Goal: a mean nearest-neighbour distance of 2.1794 Å for InN (wurtzite), within 0.0010 Å, set by biaxial strain in the (0001) plane. All runs are PET-OMat-S+D3(BJ) calculations in UPET. Calculations can be set up at 0, +1, +2 and +3 % and at no other settings.

A first calculation at 0 % yields 2.1691 Å. The current value is too low, and stretching a crystal usually moves its atoms apart. The search therefore moves to +2 %. The result there is 2.1867 Å. A linear estimate from the last two runs puts the target at about +1.2 %. The run at +1 %, the closest setting, gives 2.1798 Å. With this result inside the tolerance, the search ends. It took three runs.